Which of 11 point defects in crystals that contain zinc has a change in volume per atom of 2.61 %, within 0.30 %? Calculations with PBE in GPAW answer this, one candidate at a time.

For each of the candidates, the distance to the site's neighbours has been determined in previous calculations. The values are as follows.

| candidate | crystal structure | defect | mean distance to neighbours (Å) |
|---|---|---|---|
| LaZn2AlAs | P4/nmm | 25% Cd | 2.6900 |
| LiZn | Fd-3m | Ga-doped, cell of 32 atoms | 2.6818 |
| Zn2TeS | R3m | P-doped, cell of 28 atoms | 2.3361 |
| ZnHg4Te5 | R3m | As-doped, cell of 30 atoms | 2.6144 |
| MgZn2CdS4 | R3m | Al-doped, cell of 32 atoms | 2.3374 |
| Zn8SeS7 | Pm | 12.5% Al | 2.3302 |
| Mg3ZnO4 | Pm-3m | N-doped, cell of 32 atoms | 2.1431 |
| Zn2CdSe3 | P3m1 | Bi-doped, cell of 24 atoms | 2.6889 |
| ZnSiN2 | R3m | 14.3% B | 1.4258 |
| Zn3HgS4 | P3m1 | 25% Br, +0.75% biaxial strain in the (0001) plane | 2.8293 |
| Li4Zn4As3P | P-43m | In-doped, cell of 24 atoms | 2.6943 |

The candidates are chosen with a rule drawn from earlier results for point defects in crystals that contain zinc, in which those with a larger distance to the site's neighbours have mostly shown a larger change in volume per atom. We begin with Al-doped MgZn2CdS4, for which the calculation gives 1.28 %. Being too low, this points towards a larger distance to the site's neighbours. The candidate Ga-doped LiZn, with a distance to the site's neighbours of 2.6818 Å, gives 0.30 %. The result for Ga-doped LiZn departs from the target, against the rule of thumb, which makes clear that the distance to the site's neighbours is not all that counts. The search proceeds nonetheless. As the last result is too low, we move to Zn3HgS4 with 25% Br, whose distance to the site's neighbours is larger at 2.8293 Å, and obtain 11.94 %. A linear estimate through the last two points gives a distance to the site's neighbours of about 2.7111 Å for the target. The remaining candidate closest to this is In-doped Li4Zn4As3P, with 2.6943 Å, and the calculation gives 4.68 %. Joining the last two results by a straight line suggests a distance to the site's neighbours of about 2.6558 Å for the target. Among the crystals not yet calculated, Bi-doped Zn2CdSe3, with 2.6889 Å, lies nearest, and its result is 2.72 %. With this value inside the tolerance, the crystal in question has been found.